At which share of Al replaced by Ti does the density of states near the Fermi level of AlN (rock salt) come to 0.26 states/eV per atom, to within 0.01 states/eV per atom? This is answered here by LDA calculations using SIESTA 5.4.2. No settings other than 25, 50, 75 and 100 % are available for runs.

A first calculation is made at 100 %, with the result 0.40 states/eV per atom. The first run was made at an extreme of the available settings, and the value obtained was too high. Only the settings on one side therefore remain, and 75 % is taken next. It gives 0.37 states/eV per atom. Since the target was approached but not reached, the search is continued to 25 %, where 0.16 states/eV per atom is obtained. On a straight line through the last two results the target lies near 49 %. This is approximated by 50 %, which gives 0.26 states/eV per atom. Agreement with the target within the tolerance is reached, and the search is closed, four runs having been made.